### Finding the biaxial strain in the (001) plane that gives Si2Sn (I-4m2) the density we want

We want the biaxial strain in the (001) plane at which the density of Si2Sn (I-4m2) reaches 4.000 g/cm³, within 0.005 g/cm³, and we find it with PBEsol calculations in GPAW. We can only run calculations at -2.25, -1.5, -0.75 and 0 %, so those are the settings we have to work with.

We start at 0 % and get 3.964 g/cm³. Right now we are too low. Here the physics helps: stretching a crystal usually lowers its density. That points us to -1.5 %, which gives 4.033 g/cm³. A straight line through the last two runs hits the target at about -0.78 %. The nearest setting we can use is -0.75 %, and it gives 3.998 g/cm³. We now hit 4.000 g/cm³ within the tolerance, which finishes the search after three runs.